Here the search runs over crystals, not settings: 13 crystals that contain phosphorus, each calculated in turn with PBEsol in VASP, until one has a density of 5.65 g/cm³ within 0.10 g/cm³. The mean atomic mass of every candidate is already known:

<table>
<tr><th>candidate</th><th>structure</th><th>mean atomic mass (u)</th></tr>
<tr><td>Sr2AuP</td><td>Cmcm</td><td>100.80</td></tr>
<tr><td>Al2Ga4P3N3</td><td>P3m1</td><td>38.98</td></tr>
<tr><td>Al2GaP3</td><td>Imm2</td><td>36.10</td></tr>
<tr><td>Mg6AsP3</td><td>R-3m</td><td>31.37</td></tr>
<tr><td>InCd2PO2</td><td>I4/mmm</td><td>67.10</td></tr>
<tr><td>In6SbAsP4</td><td>Pm</td><td>84.12</td></tr>
<tr><td>SrCaRu4P4</td><td>Cmmm</td><td>65.59</td></tr>
<tr><td>Ga2InBiP2</td><td>P3m1</td><td>87.53</td></tr>
<tr><td>MgGeP2</td><td>P-4m2</td><td>39.72</td></tr>
<tr><td>Ga2PN</td><td>R3m</td><td>46.11</td></tr>
<tr><td>Ca3AsPO8</td><td>R3m</td><td>27.24</td></tr>
<tr><td>Al3Ga3As5P</td><td>Cm</td><td>57.97</td></tr>
<tr><td>Sr6GaP5</td><td>P6_3/mcm</td><td>62.53</td></tr>
</table>

In earlier results for crystals that contain phosphorus, the density mostly rises with the mean atomic mass, so a higher mean atomic mass points to a higher density. This guides our choice. First comes Al2Ga4P3N3: 4.28 g/cm³. This lies below the target. A crystal with a higher mean atomic mass comes next, namely Sr6GaP5 (62.53 u), and the result is 3.36 g/cm³. Sr6GaP5 does not follow the rule of thumb, since its result is further from the target. So mean atomic mass is only a rough guide, and the search continues. Since the value is too low, the next candidate has a higher mean atomic mass: Sr2AuP with 100.80 u, giving 5.57 g/cm³. That is close enough to the target of 5.65 g/cm³, so this crystal is the answer.